Using SevenNet-0 in SevenNet 0.13.0, we calculate the elastic constant C44 of 14 crystals of three elements one by one until a value of 54.62 GPa, within 2.00 GPa, is found.

The table below lists the volume per atom of each candidate, as known from earlier calculations.

| candidate | volume per atom (Å³) |
|---|---|
| NdCuO3 (cubic perovskite) | 11.27 |
| Co4NiSi10 (R-3m) | 12.95 |
| MoSiGe (I4mm) | 14.44 |
| CaTi2Sn2 (P4/nmm) | 25.11 |
| GaNiPt6 (P4/mmm) | 14.95 |
| Zr2NbO6 (I4/mmm) | 11.10 |
| In8Cu5Au3 (P-3m1) | 20.63 |
| Ba4PbO5 (I4/mmm) | 21.34 |
| TaNbN (P3m1) | 13.74 |
| MgPt4Sn (F-43m) | 17.97 |
| Mn2CdO4 (I4_1/a) | 12.48 |
| CdSnO3 (R32) | 13.52 |
| MgGeAs2 (I-42d) | 25.53 |
| AuBS2 (P3m1) | 15.96 |

To guide the choice, we rely on earlier results for crystals of three elements: in these, a larger volume per atom is mostly found together with a lower elastic constant C44.

Our first calculation is for In8Cu5Au3, and the result is 19.57 GPa. Since the value is too low, we choose CdSnO3, which has a smaller volume per atom of 13.52 Å³. The calculation yields 45.96 GPa. If the value changed linearly with the volume per atom, the target would lie at about 11.19 Å³. Of the candidates still open, NdCuO3 (11.27 Å³) is the closest, and it gives 75.83 GPa. Drawing a straight line through the last two results, we expect the target near a volume per atom of 12.87 Å³. The closest remaining candidate is Co4NiSi10 (12.95 Å³), which yields 11.55 GPa. A straight line through the last two results puts the target at a volume per atom of about 11.82 Å³. Of the candidates left, Mn2CdO4 comes nearest, at 12.48 Å³, and it gives 53.87 GPa. The result agrees with the target within the tolerance, so the search ends with this crystal.